Mean nearest-neighbour distance of Ti (fcc) as a function of thickness of a film with (001) faces

At which thickness of a film with (001) faces does the mean nearest-neighbour distance of Ti (fcc) reach 2.800 Å, within 0.006 Å? PBEsol calculations in SIESTA answer this. The entries for this crystal cover 4.1, 8.1, 12.2 and 16.2 Å and no other settings.

The search begins at 4.1 Å with a result of 2.702 Å. A value below the target at the end of the range leaves only one direction open. The run with 12.2 Å comes next and gives 2.800 Å. This value is close enough to 2.800 Å, so no further runs are needed. Total: two runs.